Which of the crystals that contain phosphorus has the wanted band gap

Using PBEsol0 in the unnamed plane-wave code, candidates from 10 crystals that contain phosphorus are calculated one after the other until one has a band gap within 0.1 eV of 2.3 eV. No relaxation was part of these runs. The structures had already been relaxed with PBEsol. Known mean atomic mass for all candidates:

| candidate | structure | mean atomic mass (u) |
|---|---|---|
| Ga2AsP | P3m1 | 61.34 |
| GaBP2 | Pmc2_1 | 35.62 |
| Li3PS4 | I-42m | 22.50 |
| NbP | I4_1md | 61.94 |
| Al2AsP | P3m1 | 39.96 |
| In2AsP | P3m1 | 83.88 |
| GaAlP2 | Pmc2_1 | 39.66 |
| AlGa2BP4 | Pm | 37.64 |
| AlIn4As3P2 | I-4m2 | 77.30 |
| Ga3In2P5 | R3m | 59.37 |

Earlier results for crystals that contain phosphorus show that those with a higher mean atomic mass mostly have a smaller band gap. This guides the choice among the candidates.

Starting with AlIn4As3P2, the result is 1.8 eV.

Below target, so the next pick is NbP, whose mean atomic mass, 61.94 u, is lower. Result: 0.0 eV.

NbP moves the value away from the target, contrary to the rule of thumb. The mean atomic mass alone does not decide the outcome, so the search continues. With the value too low, Li3PS4 comes next for its lower mean atomic mass of 22.50 u, and it gives 4.6 eV.

The two most recent results, joined by a straight line, point to a mean atomic mass of roughly 42.22 u. Al2AsP, with 39.96 u, is the nearest remaining candidate, and its calculation gave 2.6 eV.

Too high. Next is Ga3In2P5, which has a higher mean atomic mass (59.37 u), giving 2.3 eV.

This is the crystal we were looking for, so the search stops here.